For CaC2 (I4/mmm), the transverse strain is to be brought to 0.385 %, within 0.040 %, by choosing the strain along [110] under uniaxial stress. Calculations with PBEsol in Quantum ESPRESSO at different settings settle the question. Calculations are available only at -3, -1.5, +1.5 and +3 %, so the answer has to be chosen from among these settings.

A first calculation at +1.5 % yields -0.176 %. The result up to now is too low. It is known that a crystal that is stretched in one direction usually shrinks across it, so the setting should be changed in that sense, and we therefore try -1.5 %, obtaining 0.185 %. Taking the last two runs as points on a straight line puts the target at roughly -3.2 %. Running at -3 %, as near to that as the settings allow, gives 0.378 %. That is the answer: -3 %, with a value of 0.378 %, meets the target of 0.385 %, found after three runs.

Each run mentioned above appears once in the table that follows, in the order it was done.

```
strain (%)	transverse strain (%)
1.5	-0.176
-1.5	0.185
-3	0.378
```